I am looking for a crystal among 17 crystals of space group Pmmn whose formation energy is -2.772 eV/atom, give or take 0.100 eV/atom. Each candidate is calculated separately with PBE in Quantum ESPRESSO. The candidates and their mean nearest-neighbour distances, taken from earlier calculations, are listed below.

| candidate | mean nearest-neighbour distance (Å) |
|---|---|
| Ni4SiGe | 2.36 |
| FePd3 | 2.73 |
| ScGaN2 | 2.15 |
| YScN2 | 2.31 |
| CaMgF4 | 2.16 |
| ZrHfSi2 | 2.72 |
| CaCdF4 | 2.37 |
| CsNa2BO3 | 1.91 |
| HfTiC2 | 2.21 |
| CaTi2O5 | 1.89 |
| Ta2O5 | 1.93 |
| AlCu3 | 2.60 |
| Hf2CN | 2.28 |
| NbNi3 | 2.53 |
| CaCu2O3 | 1.94 |
| Ni3Sb | 2.59 |
| Al2AsP | 2.54 |

I picked the candidate using earlier results for crystals of space group Pmmn, where the formation energy is mostly higher when the mean nearest-neighbour distance is larger.

The first calculation, for NbNi3, gives a formation energy of -0.307 eV/atom. Since the result is above the target, I picked a crystal with a smaller mean nearest-neighbour distance: Ta2O5, at 1.93 Å. It gives -2.838 eV/atom. That matches the target of -2.772 eV/atom, and the search ends after two runs.